We are looking among 8 crystals of space group P-6m2 for one with an elastic constant C11 of 185.2 GPa, to within 5.0 GPa. Each candidate is calculated separately with SevenNet-l3i5+D3(BJ) in SevenNet 0.13.0. Earlier calculations give the formation energy for each candidate, as listed below.

```
candidate  formation energy (eV/atom)
YSc2AlO6                      -3.2729
KCdHCO3                       -1.2234
In2SeS                        -0.5436
Sc2AlBiO6                     -2.6053
GaInSeS                       -0.5849
GaInS2                        -0.6423
GaInTe2                       -0.2868
GaInSe2                       -0.5047
```

Earlier results tell us that for crystals of space group P-6m2, the elastic constant C11 is mostly lower when the formation energy is higher. That guides the choice here. For KCdHCO3, the first candidate, the elastic constant C11 is 80.7 GPa. Too low. The next candidate is Sc2AlBiO6, with a lower formation energy of -2.6053 eV/atom, and it gives 188.1 GPa. This is close enough to the target of 185.2 GPa, and the search ends with this crystal after two runs.